**Search for the biaxial strain in the (100) plane that gives FeNiPdPt (Pmmm) a target in-plane stress**

The question is at which biaxial strain in the (100) plane the in-plane stress of FeNiPdPt (Pmmm) reaches 1.10 GPa, within 0.08 GPa. Calculations with EAM in LAMMPS answer it. Runs are possible only at the following settings: -2.4, -1.2, +1.2 and +2.4 %.

At -1.2 %, the first run gives -1.39 GPa. The last result was too low. It follows from physics that more stretching needs more tensile stress. The search accordingly proceeds to +2.4 %. The run gives 1.05 GPa. The tolerance is met. The search concludes with two runs in total.